The question: at which biaxial strain in the (111) plane does the mean nearest-neighbour distance of Si7C (P-43m) reach 2.0827 Å, within 0.0010 Å? We answer it with Tersoff calculations in LAMMPS 22 Jul 2025. Runs are possible only at -1.6, -0.8, 0, +0.8 and +1.6 %.

At 0 %, the first run gives 2.0797 Å. We try +0.8 % next, because the value is too low and stretching a crystal usually moves its atoms apart. The run gives 2.0847 Å. The neighbours 0 % and +0.8 % enclose the target of 2.0827 Å. Still, neither result is within the tolerance. The best available setting is +0.8 %, with 2.0847 Å. A linear estimate places the target at roughly +0.48 %.